We want the biaxial strain in the (0001) plane at which the density of NiO (R-3m) comes to 6.981 g/cm³, give or take 0.007 g/cm³. Calculations with PBEsol in GPAW should tell us. For this study, runs are limited to 0, +1, +2 and +3 %, with nothing in between.

Our first run is at +1 %. It comes out at 7.031 g/cm³. So far the result is too high. We know that stretching a crystal usually lowers its density, so that points to +2 % as the next setting. It gives 6.984 g/cm³. That result is within the tolerance, which wraps up the search after two runs.